Screening of crystals that contain niobium for a target density of states near the Fermi level

We sought, among 14 crystals that contain niobium, a crystal with a density of states near the Fermi level of 0.99 states/eV per atom, within 0.03 states/eV per atom. The density of states near the Fermi level was calculated for one candidate at a time with PBE+rVV10L in VASP. All calculations used structures that had been relaxed beforehand with PBE+D3(BJ).

The table below lists the candidates together with their mean atomic mass, which is known in advance.

| candidate | mean atomic mass (u) |
|---|---|
| NbSnSe4 (P2/m) | 87.92 |
| NbWS4 (Cm) | 67.50 |
| Nb2CS2 (P-3m1) | 52.39 |
| NbSeS (Pm) | 67.98 |
| NbSnSeS3 (P3m1) | 64.46 |
| NbInSe2S2 (Pm) | 71.63 |
| NbSnS4 (P2/m) | 56.64 |
| NbPtS4 (P2/m) | 69.37 |
| NbTeSe (P6_3mc) | 99.83 |
| NbTeSe (P-3m1) | 99.83 |
| Nb2Se3S (P3m1) | 75.80 |
| LuNbSe4 (P-6m2) | 97.29 |
| NbMoTeSe3 (P3m1) | 92.23 |
| NbMoSe4 (P-6m2) | 84.12 |

Earlier results for crystals that contain niobium show that those with a higher mean atomic mass mostly have a higher density of states near the Fermi level, and this trend was used to guide the choice of candidates.

For Nb2Se3S, taken first, the result is 0.91 states/eV per atom. The value lies below the target. The next candidate, NbMoSe4, has a higher mean atomic mass of 84.12 u and yields 0.46 states/eV per atom. The result for NbMoSe4 moved away from the target, contrary to the rule of thumb, so the mean atomic mass is evidently not the only factor. Being below the target, this result points to a higher mean atomic mass. NbTeSe (P-3m1), with 99.83 u, was therefore calculated next and gives 0.99 states/eV per atom. This crystal is therefore the one sought, and the search ends here.